Among 13 crystals that contain copper, one with a minimum direct gap of 3.83 eV within 0.10 eV is sought. Candidates are calculated one after another using HSE06 in VASP 6.6.1. The crystal structures were relaxed beforehand with LDA. The following table gives the known mean atomic mass of every candidate.

```
candidate,structure,mean atomic mass (u)
GaCuSe2,I-42d,73
GaCuO2,P6_3/mmc,41
ScInCu2O4,C2/m,44
Cu2O,Pn-3m,48
InCuTe2,I-42d,108
ScInCu2O4,P-3m1,44
Cu2Se,Pn-3m,69
BaSrCuBrO2,R3m,67
AlCuO2,P6_3/mmc,31
AlInCu2O4,C2/m,42
CuScO2,P6_3/mmc,35
Na2Cu2TeSe,P4mm,63
RbCuPb2Cl6,P4/mmm,78
```

Among crystals that contain copper, a higher mean atomic mass has in earlier results mostly gone together with a smaller minimum direct gap, and the selection follows this relation.

The search begins with Na2Cu2TeSe, whose minimum direct gap comes out as 1.40 eV.

Since the result is too low, AlCuO2 is chosen next for its lower mean atomic mass (31 u). Its calculation yields 4.01 eV.

By a linear estimate, the target corresponds to a mean atomic mass of about 33 u. CuScO2, whose mean atomic mass of 35 u is nearest among the remaining candidates, yields 3.83 eV.

The result matches the target of 3.83 eV within the tolerance, so this is the crystal that was looked for.